Target: a volume per atom of 16.99 Å³, within 0.40 Å³, among 11 crystals that contain calcium. Each candidate is calculated separately with PBE in CP2K 2026.2.

The candidates, with their mean atomic mass, which is known already:

| candidate | mean atomic mass (u) |
|---|---|
| CaZrSnPbO6 (F-43m) | 55.3 |
| CaMgS2 (R-3m) | 32.1 |
| CaTi2PbO6 (I4mm) | 43.9 |
| Ca2HfPbO6 (I4/m) | 56.2 |
| CaMgScGe2 (Cmmm) | 50.9 |
| CaHfTeO2 (I4mm) | 75.6 |
| CaSnO3 (cubic perovskite) | 41.4 |
| CaSn3 (Cu3Au type) | 99.1 |
| BaCaFe2O6 (P4/mmm) | 38.5 |
| CaHfMoO6 (P312) | 45.6 |
| CaLa2HfO6 (P2_1/c) | 59.2 |

Guide for the choice: in earlier results for crystals that contain calcium, those with a higher mean atomic mass mostly also have a larger volume per atom. Starting with CaSnO3, the calculated volume per atom is 13.56 Å³. Too low. Going to a higher mean atomic mass, I picked CaZrSnPbO6 (55.3 u), which gives 14.14 Å³. That's too low, so next is a crystal with a higher mean atomic mass: CaHfTeO2, at 75.6 u. It gives 17.87 Å³. That's too high, so next is a crystal with a lower mean atomic mass: CaLa2HfO6, at 59.2 u. It gives 14.73 Å³. Nothing found after four runs. The goal was 16.99 Å³, and the results point to a mean atomic mass somewhere between 59.2 u and 75.6 u. No candidate left to try sits in that range. The nearest value came from CaHfTeO2, with 17.87 Å³.